We want the band gap of ZrHfSi2O8 (I-4m2) to be 4.68 eV, within 0.01 eV. The question is which biaxial strain in the (110) plane gives this. Calculations with PBEsol in VASP answer it. The runs can be done at -4.5, -3, -1.5 and 0 %. No other settings are possible.

Start with 0 %. The calculation returns 4.78 eV. The first run used a setting at one end of the range, and its value is too high. Only settings on one side remain. The next run uses -1.5 %. It gives 4.77 eV. We moved in the right direction but fell short. We go on to -3 %. The result is 4.74 eV. The value moved toward the target but did not reach it. So we continue to -4.5 %. It gives 4.68 eV. That is within the tolerance, and no further run is needed.